**Finding the pressure that gives Si4GeC5 (R3m) its target lattice parameter c**

The question for Si4GeC5 (R3m) is at which pressure its lattice parameter c reaches 45.7957 Å, within 0.0200 Å. We answer it with LDA calculations in CP2K. Keep in mind that the calculations can only be done at 0, 0.5, 1 and 1.5 GPa.

Our first run is at 0.5 GPa. It comes out at 45.9540 Å.

So far the result is too high. We know that pressure usually shortens the lattice parameters, so that points to 1.5 GPa as the next setting. It gives 45.7481 Å.

The runs at 0.5 GPa and 1.5 GPa fall on either side of the target. A run at 1 GPa, between the two, gives 45.8402 Å.

The search ends without a match. 1 GPa and 1.5 GPa are neighbouring settings whose results bracket 45.7957 Å, yet both miss the tolerance. Best available: 1 GPa, with 45.8402 Å. Interpolating linearly between them gives about 1.24 GPa.

To keep things easy to follow, all runs so far are collected below in the order they were done.

```
pressure (GPa)    c (Å)
0.5             45.9540
1.5             45.7481
1               45.8402
```